### Which of the point defects in crystals that contain copper has the wanted change in volume per atom

Which of these 9 point defects in crystals that contain copper has a change in volume per atom of -0.7 %, within 0.1 %? The change in volume per atom is calculated with CHGNet 0.3.0 in the chgnet package, one candidate at a time. Earlier calculations already give the distance to the site's neighbours for every candidate, as listed here.

```
candidate   crystal structure                      defect  mean distance to neighbours (Å)
GaInCu2Te4                I-4  Pb-doped, cell of 32 atoms                             3.07
Li3Cu2O4                 C2/m                    16.7% Ni                             1.88
SrCu2O3                  Cmmm                     5.56% F                             2.13
Cu2SiS3                Cmc2_1  Cd-doped, cell of 36 atoms                             2.55
Al4Co2CuIr               R-3m  Fe-doped, cell of 32 atoms                             2.47
AlCuO2                   R-3m  Li-doped, cell of 28 atoms                             1.87
ZnCu                CsCl type                    12.5% Fe                             2.54
NiCu2                fluorite  Ga-doped, cell of 24 atoms                             2.36
Zn2CuAs2O8                P-1                     6.25% N                             1.75
```

Earlier results for point defects in crystals that contain copper show that those with a larger distance to the site's neighbours mostly have a larger change in volume per atom, which helps guide the choice.

The first crystal calculated is ZnCu with 12.5% Fe. Its change in volume per atom is -0.5 %. Too high. Moving to a smaller distance to the site's neighbours, the next choice is Fe-doped Al4Co2CuIr (2.47 Å), which yields -0.4 %. Against the rule of thumb, Fe-doped Al4Co2CuIr ends up further from the target. Clearly the distance to the site's neighbours is not the only thing that matters here, so the search continues. To bring the value down, a crystal with a smaller distance to the site's neighbours is needed. SrCu2O3 with 5.56% F, with a distance to the site's neighbours of 2.13 Å, gives 0.9 %. This does not follow the rule of thumb: SrCu2O3 with 5.56% F moves away from the target. Other factors besides the distance to the site's neighbours play a part, so more candidates are tried. Since the result is above the target, a crystal with a smaller distance to the site's neighbours comes next. Zn2CuAs2O8 with 6.25% N, at 1.75 Å, gives -0.7 %. This crystal is within the tolerance, and the search is complete.